### Tuning the electron affinity of WS2 (P6_3/mmc) by varying the number of layers

At which number of layers does the electron affinity of WS2 (P6_3/mmc) reach 3.457 eV, within 0.010 eV? Answered by HSE06@PBE calculations in GPAW. Structures were relaxed beforehand with rev-vdW-DF2. Only 1, 2, 3 and 5 layers are available as settings.

Start at 5 layers, giving 3.744 eV.
Too high at the first run, which used the outermost setting. The next run therefore uses 2 layers and gives 3.581 eV.
Not yet there, so further on to 1 layer: 3.454 eV.
That meets the target of 3.457 eV within tolerance after three runs. Search complete.